Determination of the share of Se replaced by S at which HfSe2 (single layer) attains a prescribed ionisation energy

It is asked at which share of Se replaced by S the ionisation energy of HfSe2 (single layer) reaches 6.187 eV, within 0.050 eV. The question is answered by calculations with HSEsol in VASP. All calculations were performed on structures that had been relaxed with PBEsol beforehand. The settings open to calculation are restricted to 0, 25, 62.5, 87.5 and 100 %.

A first calculation is made at 87.5 %, giving 6.756 eV. This value is too high. Since a single run does not show in which direction to proceed, a second run is made at 100 %. It gives 6.918 eV.

The value moved away from the target. A run on the other side, at 25 %, follows and yields 6.157 eV. This is within the tolerance, and the search ends.